### Effective electron mass across crystals of four elements: a screening study

This search covers 15 crystals of four elements, and the aim is an effective electron mass of 0.22 mₑ within 0.02 mₑ. Candidates are calculated one by one with SCAN in VASP. The crystal structures had been relaxed with PBEsol before these calculations.

For each candidate, the minimum direct gap is already known from earlier calculations:

```
candidate	structure	minimum direct gap (eV)
Al2In4SbP5	Pm	0.6
Sr2ZrHfO6	Pmm2	4.4
KNaAgI3	Pmm2	2.8
Al5InAs4P2	Pmm2	1.7
NaSbTeSe	R3m	1.4
YSc3In3N7	R3m	1.7
Ga5SbAs2P2	I-4m2	0.7
ScAlInN3	Cm	2.5
KTiBiO4	P4/nmm	2.8
NaSr2IO6	Fm-3m	3.2
Al2GaInN4	P-42m	2.3
KLaSn2O6	P4/mmm	2.7
LaNbPb2O6	Fm-3m	1.9
TlAgGe2O6	R-3	0.7
B5SbAs2P2	I-4m2	0.5
```

The choice draws on earlier results for crystals of four elements: those with a larger minimum direct gap mostly show a larger effective electron mass.

For Sr2ZrHfO6, the first candidate, the effective electron mass comes out as 0.60 mₑ. Too high. Next comes Al2GaInN4, whose minimum direct gap is smaller, at 2.3 eV, and its result is 0.22 mₑ. Its value matches the target of 0.22 mₑ within the tolerance, so the search ends here.